**Finding the thickness of a film with (110) faces at which InP (zinc blende) reaches a target band gap**

At which thickness of a film with (110) faces does the band gap of InP (zinc blende) reach 1.75 eV, within 0.04 eV? We answer this with vdW-DF2 calculations in SIESTA. We did not relax the structures again. They had been relaxed with PBEsol before. The available settings are 4.2, 8.3, 12.5 and 16.6 Å. Runs at any other setting are not possible.

We begin with 8.3 Å and obtain 1.34 eV. This lies below the target. A second run at 12.5 Å shows the direction. It gives 1.14 eV. The last step went the wrong way. So we go to the other side, to 4.2 Å. It gives 1.76 eV. This meets the target. The search is over after three runs.